To find the pressure at which the lattice parameter c of ScB2 (P6/mmm) comes to 3.5010 Å (within 0.0020 Å), I ran PBE calculations in GPAW. Settings other than 0, 1.5, 3 and 6 GPa could not be run, so only those values are covered.

A first run at 1.5 GPa yields 3.5051 Å.

Given that pressure usually shortens the lattice parameters and that the result is too high, 6 GPa is next. That run returned 3.4746 Å.

The runs at 1.5 GPa and 6 GPa fall on either side of the target. Going to 3 GPa, between the two, gives 3.4946 Å.

The search ends without a match. Results for 1.5 GPa and 3 GPa bracket 3.5010 Å, yet both miss the tolerance. Of the two, 1.5 GPa is closer (3.5051 Å). A linear estimate puts the target at about 2.1 GPa.